**Finding the biaxial strain in the (0001) plane at which Zn7Se3S4 (R3m) attains a chosen volume per atom**

I sought the biaxial strain in the (0001) plane at which the volume per atom of Zn7Se3S4 (R3m) reaches 21.01 Å³ within 0.03 Å³, using PBEsol calculations in VASP 6.6.1. Calculations can be carried out only at the following settings: -0.75, 0, +0.75 and +1.5 %.

My first run used 0 % and gave a value of 20.57 Å³. The value obtained so far was too low. Since stretching a crystal usually gives it more volume, I chose +0.75 % as the next setting, which gave 20.78 Å³. The last two runs, joined by a straight line, point to about +1.57 %. At +1.5 %, the closest available setting, I obtained 21.00 Å³. This lies within the tolerance around the target of 21.01 Å³, so I ended the search after three runs.